Calculations with PBEsol in Quantum ESPRESSO are used to find the share of As replaced by P at which YAs (rock salt) has a lattice parameter a of 5.7039 Å, to within 0.0070 Å. No settings other than 0, 33.3, 66.7 and 100 % were considered in the runs.

The first calculation, at 0 %, results in 5.7500 Å. The first run was made at the extreme setting and gave a value that is too high, so only settings on one side remain. The next run, at 33.3 %, gives 5.7004 Å. The target of 5.7039 Å is met within the tolerance, and the search is stopped. For exactly 5.7039 Å, interpolation between the runs suggests a setting of about 31.0 %.